# A search among crystals that contain platinum for a specified Debye temperature

This brief records a search among 12 crystals that contain platinum for a Debye temperature of 364.1 K (tolerance 8.0 K). Each candidate is calculated in turn with MACE at the MACE-MPA-0 level.

The candidates and their mean atomic mass, which is already known, are given below.

```
candidate,structure,mean atomic mass (u)
MnCoNi9Pt,P4mm,70
Ni2PtRuSi2Ge2,Pm,77
NiPtIr6,P-6m2,176
Pt4SbAs7,R3,119
Co3Ni3PtW,P-4m2,91
CoNiCu3Pt,P3m1,84
Co4Ni8PdPt,P2/m,72
PtIrW6,P4/mmm,186
NiPtRu2,Cm,114
CoPt2Si6,Immm,69
PdPtSi4,Fdd2,69
InPt2Ir,P4/mmm,174
```

Earlier results for crystals that contain platinum show that those with a higher mean atomic mass mostly have a lower Debye temperature. This relation guides the choice of the next candidate.

Calculation begins with CoNiCu3Pt, which gives 344.1 K.

Being too low, the last result points to a lower mean atomic mass. Co4Ni8PdPt, with 72 u, is calculated next and gives 454.7 K.

A linear estimate places the target at a mean atomic mass of about 82 u. The closest remaining choice, Ni2PtRuSi2Ge2 with 77 u, returns 363.5 K.

Since the value is sufficiently close to the target of 364.1 K, this is the crystal that was being looked for. The search required three runs.